### Candidates for a target density of states near the Fermi level among crystals that contain tantalum

Which of 10 crystals that contain tantalum has a density of states near the Fermi level of 0.47 states/eV per atom within 0.03 states/eV per atom? Candidates are calculated one at a time with rVV10 in VASP 6.6.1. Structures: relaxed in advance with r2SCAN, not with the method used for these values.

Each candidate's mean atomic mass is available in advance, as listed:

```
candidate,structure,mean atomic mass (u)
TiTaCo3Ru3,P-4m2,89
Ta3W2,Fmmm,182
HfTa2Nb2Ge5,R3m,109
TaNbCo3Ru3,P-4m2,94
TaNbRu2,P4/mmm,119
Sr2TaSnO6,P4/mmm,57
HfTa2Nb2C5,R3m,79
HfTa2Nb2Si5,R3m,87
TaSiC2,R3m,58
Hf2Ta3C5,C2/m,96
```

For crystals that contain tantalum, earlier results show that those with a higher mean atomic mass mostly have a higher density of states near the Fermi level. The next candidate is chosen on this basis.

Starting with Hf2Ta3C5, the calculated density of states near the Fermi level is 0.26 states/eV per atom. The last value is too low. Moving to a higher mean atomic mass, the next candidate is TaNbRu2, with 119 u. It gives 0.86 states/eV per atom. A straight line through the last two results places the target at a mean atomic mass of about 104 u. Of the remaining candidates, HfTa2Nb2Ge5 is nearest, at 109 u, and gives 0.51 states/eV per atom. The mean atomic mass window set by the results and the search rule, 96 u to 109 u, contains no untried candidate, so the search ends without a match. The closest result was for HfTa2Nb2Ge5, which gave 0.51 states/eV per atom.